The aim here is to find the biaxial strain in the (0001) plane at which the mean nearest-neighbour distance of Al8Sb3AsP4 (R3m) reaches 2.423 Å, within 0.002 Å. The calculations use PBEsol in VASP. Only the settings -4.5, -3, -1.5 and 0 % were available for the calculations.

The first run, at 0 %, gives 2.434 Å. The value so far is too high. Since stretching a crystal usually moves its atoms apart, the next setting should lie on the side that corrects this, so we try -1.5 %, which gives 2.422 Å. Since the result now agrees with the target within the tolerance, no further runs are needed.